## InS (single layer): lattice parameter a as a function of share of In replaced by Ga

Which share of In replaced by Ga gives InS (single layer) a lattice parameter a of 3.661 Å? The tolerance is 0.020 Å. Runs with PET-MAD-S 1.6+D3(BJ) in UPET settle this. Runs are available only at the following settings: 0, 33.3, 50, 83.3 and 100 %.

Starting at 33.3 % gives a value of 3.761 Å. The value is too high. One run gives no direction. The second run, at 0 %, yields 3.855 Å.

A straight line through the two latest points reaches the target at roughly 69 %. The setting 83.3 % comes closest. The run there gives 3.624 Å. The target lies between the results at 33.3 % and 83.3 %. The next run is at 50 %, between the two. It gives 3.713 Å. No available setting meets the target of 3.661 Å. The two neighbouring settings 50 % and 83.3 % bracket it. Both results fall outside the tolerance. The nearest is 83.3 %, which gives 3.624 Å. Linear interpolation puts the target near 69 %.